At what pressure does FeCo (CsCl type) have a density of 8.839 g/cm³, within 0.020 g/cm³? PBEsol runs in VASP are used to find out. The available settings are 0, 3, 6 and 12 GPa, and nothing in between can be run.

Run one: 0 GPa, giving 8.709 g/cm³.

Because pressure raises the density, a value that is too low calls for a move toward 3 GPa. There the result is 8.827 g/cm³. Here the search ends, since the result is within the tolerance.